**Searching crystals that contain phosphorus for a given volume per atom**

Among 14 crystals that contain phosphorus, the goal is a volume per atom of 27.73 Å³, within 0.70 Å³. Candidates are calculated individually with r2SCAN using VASP.

Here is the mean atomic mass of every candidate, which is already available.

\begin{tabular}{lrr}
\hline
candidate & structure & mean atomic mass (u) \\
\hline
AlGa2As2P & I-4m2 & 57.9 \\
Zr4GeP7 & Pm & 54.5 \\
LiMgCo12P8 & P-6m2 & 44.8 \\
AgPO3 & R-3c & 37.4 \\
In4B2As3P3 & Cm & 66.5 \\
Ga3PN2 & Imm2 & 44.7 \\
In2PN & Pmn2\_1 & 68.7 \\
AlGa4InAs5P & Cm & 68.9 \\
Ga4SbP2N & P-4m2 & 59.6 \\
In5As4P & I-4m2 & 90.5 \\
SiSnP2 & I-42d & 52.2 \\
In5SbAs2P2 & R3m & 90.8 \\
TaNbAsP & Imm2 & 94.9 \\
InP & P4/mmm & 72.9 \\
\hline
\end{tabular}

To choose the next candidate, it helps that for crystals that contain phosphorus a higher mean atomic mass has mostly gone with a larger volume per atom in earlier results. The first candidate is SiSnP2, with a volume per atom of 21.68 Å³. This is too low. Going to a higher mean atomic mass leads to InP, at 72.9 u, which gives 21.62 Å³. For InP the result moved away from the target, which shows that the mean atomic mass alone is not a reliable guide. Since the result is too low, I moved to a crystal with a higher mean atomic mass, namely In5SbAs2P2 (90.8 u), which gives 28.63 Å³. A linear estimate based on the last two results points to a mean atomic mass of around 88.5 u. I took In5As4P, whose mean atomic mass of 90.5 u is closest, and got 27.93 Å³. With this result the crystal counts as a match for 27.73 Å³, and no further candidates need to be checked.